# Tuning the lattice parameter c of Mg4Te2SeS (Pm) by share of Mg replaced by Zn

The aim is to find the share of Mg replaced by Zn at which the lattice parameter c of Mg4Te2SeS (Pm) reaches 7.274 Å, within 0.020 Å. This is determined with PBEsol calculations in VASP. Runs are available at 0, 25, 50, 75 and 100 % and at no intermediate or further settings.

Starting at 0 %, the calculated value is 7.502 Å. The first run used a setting at one end of the available range, and the result was too high. Only settings on one side are therefore left, and 50 % was run next. It gave 7.283 Å. This meets the target within the tolerance. The search stops here, with two runs made in total.